The question is which pressure gives Ba2CuSe3 (P-6) a density of 4.59 g/cm³, within 0.03 g/cm³. Runs at several settings with PBEsol in the unnamed code answer it. For reference, the available settings are 0, 1.5, 3 and 4.5 GPa, and no others.

The first run, at 0 GPa, gives 4.19 g/cm³.

It is known that pressure raises the density. With the current value too low, the next setting to try is 3 GPa, which yields 4.60 g/cm³. This falls within the tolerance, so the search is complete.